Using GPAW with PBE, we calculate the substitution energy of 11 point defects in crystals that contain cobalt, one at a time, looking for a value of 2.40 eV within 0.10 eV.

For each candidate the change in volume per atom is known from earlier work, and the values are shown below.

```
candidate   crystal structure                      defect  change in volume (%)
Co4Si3Ge                   R3  Zn-doped, cell of 32 atoms                   1.8
CoSi2                fluorite  Ag-doped, cell of 24 atoms                   3.9
CoNiRuGe6                P3m1  In-doped, cell of 36 atoms                   0.6
CoNi2RuSi8               P2/m  Zn-doped, cell of 24 atoms                   2.9
CoNiSi4                P4/mmm  Ag-doped, cell of 24 atoms                   4.2
NbCo2             cubic Laves  Ti-doped, cell of 24 atoms                  −0.4
CoGe                    P2_13  As-doped, cell of 32 atoms                   0.3
Co2B                   I4/mcm   C-doped, cell of 24 atoms                  −0.2
Co3IrSi4                   R3  Sb-doped, cell of 32 atoms                   2.5
Co3NiSi8                 Fmmm  Fe-doped, cell of 24 atoms                   0.2
CoNi3Si8                 Pmmm  Cu-doped, cell of 24 atoms                   1.7
```

Earlier results for point defects in crystals that contain cobalt show that those with a larger change in volume per atom mostly have a higher substitution energy, and we use this to guide the choice.

Our first candidate, Fe-doped Co3NiSi8, gives 0.56 eV. The result is below the target, so we move to a crystal with a larger change in volume per atom. We choose Sb-doped Co3IrSi4 (2.5 %), which gives 2.35 eV. That matches the target of 2.40 eV within the tolerance, and the search is complete after two runs.